Question for this entry: which of the 12 films that contain barium reaches an ionisation energy of 4.5 eV (within 0.1 eV)? Each candidate gets its own PBE calculation in SIESTA. The band gap for every candidate is known from previous runs. Here they are:

| candidate | crystal structure | film | band gap (eV) |
|---|---|---|---|
| Ba2CuO3(010) | Immm | 8.2 Å | 0.488 |
| BaSiN2(001) | Cmce | 11.5 Å | 2.231 |
| Ba2LaTaO6(010) | C2/m | 12.1 Å | 2.718 |
| BaTe(110) | rock salt | 4.9 Å | 3.014 |
| BaHCl(100) | P4/nmm | 11.1 Å | 3.913 |
| BaWO4(001) | I4_1/a | 9.7 Å | 4.429 |
| BaSnO2(010) | P2_1/c | 5.5 Å | 2.821 |
| BaI2(001) | Pnma | 16.3 Å | 3.999 |
| BaSr2PbO4(11-20) | – | 8 Å, Pb at the surface | 2.528 |
| Ba2SnO4(001) | I4/mmm | 13.3 Å | 2.276 |
| BaTa2O6(100) | Pbam | 9.1 Å | 2.648 |
| BaZn2As2(101) | I4/mmm | 11.7 Å | 0.561 |

I go by a trend among films that contain barium: a larger band gap usually comes with a higher ionisation energy. First run: BaSiN2(001), with an ionisation energy of 2.7 eV. The result is below the target, so I picked BaI2(001), with a larger band gap of 3.999 eV. Result: 5.9 eV. A straight line through the last two results puts the target at a band gap of about 3.225 eV. Among those left, BaTe(110) comes nearest (3.014 eV), and it gives 4.2 eV. Below target. Next candidate: BaHCl(100), band gap 3.913 eV, which is larger. It gives 4.5 eV. Close enough to 4.5 eV. This is the one.